The question is at which biaxial strain in its plane the film height of Nb2CO2 (single layer) comes to 4.577 Å to within 0.009 Å. It is answered by calculations with PBEsol in VASP. No setting other than -2, -1, 0, +1 and +2 % can be used in the runs.

First setting: -1 %. Result: 4.661 Å. The value exceeds the target, and one run does not show which way to go, so 0 % is tried next. It gives 4.616 Å. On a linear estimate the target lies at about +0.9 %. Of the settings available, +1 % is nearest. It gives 4.572 Å. This meets the target of 4.577 Å within the tolerance, and the search stops here.